### Among hydrogen-doped crystals: which crystal has the substitution energy we need

The task: among 10 hydrogen-doped crystals, find one whose substitution energy is 4.4 eV, within 0.1 eV. We run PBEsol in VASP 6.6.1 for one crystal at a time. From earlier calculations, each candidate has a known distance to the site's neighbours. The table collects them.

| candidate | crystal structure | defect | mean distance to neighbours (Å) |
|---|---|---|---|
| Ta2O5 | Cmmm | H-doped, cell of 28 atoms | 1.97 |
| SrSiO3 | P-1 | H-doped, cell of 30 atoms | 1.52 |
| Zr2HfCN2 | P3m1 | H-doped, cell of 24 atoms | 2.34 |
| BaSrNb2O6 | Fm-3m | H-doped, cell of 30 atoms | 2.02 |
| ZrHf2N2 | R3m | H-doped, cell of 35 atoms | 2.31 |
| MgCO3 | R-3c | H-doped, cell of 30 atoms | 1.11 |
| Zr3O | R-3c | H-doped, cell of 32 atoms | 2.28 |
| TiN | rock salt | H-doped, cell of 32 atoms | 2.15 |
| In2SiGeO7 | Cm | H-doped, cell of 33 atoms | 1.90 |
| GeO2 | Pbcn | H-doped, cell of 24 atoms | 2.00 |

To choose, we use what earlier results show for hydrogen-doped crystals. Those with a larger distance to the site's neighbours mostly have a lower substitution energy. Our first calculation is for H-doped MgCO3. It gives 5.8 eV. We are above the target. So we look for a larger distance to the site's neighbours. H-doped In2SiGeO7, at 1.90 Å, gives 4.7 eV. The linear estimate from the last two results is a distance to the site's neighbours of about 2.12 Å. H-doped TiN, at 2.15 Å, is the nearest one left. Its result is 2.4 eV. Draw a straight line through the last two results. It reaches the target near a distance to the site's neighbours of 1.93 Å. The closest remaining candidate is H-doped Ta2O5 (1.97 Å), and it gives 4.3 eV. That is close enough to 4.4 eV. This crystal is the one we wanted.